Task: find the pressure at which the elastic constant C13 of OsO2 (rutile) reaches 260 GPa, within 2 GPa. Each trial is a PBEsol calculation in VASP 6.6.1. For this exercise, the available settings are limited to 0, 2.5, 5 and 7.5 GPa.

A first calculation at 7.5 GPa yields 271 GPa.

Since the starting setting was an extreme one and its result came out too high, the search can only move in one direction. Trying 5 GPa gives 261 GPa. The target of 260 GPa is now met within the tolerance, and the search is complete.